Target: a minimum direct gap of 1.621 eV for SiGe3 (P6_3mc), within 0.050 eV. Setting varied: thickness of a hydrogen-capped film with (10-10) faces. Method: PBEsol in VASP. Values are available at 3.4, 6.9, 10.3 and 13.7 Å. Other settings have no entries.

Run 1 is at 6.9 Å. The result is 1.009 eV. The result is below the target. A second run at 3.4 Å shows the direction. It gives 1.620 eV. The result is within the tolerance, so no further run is needed.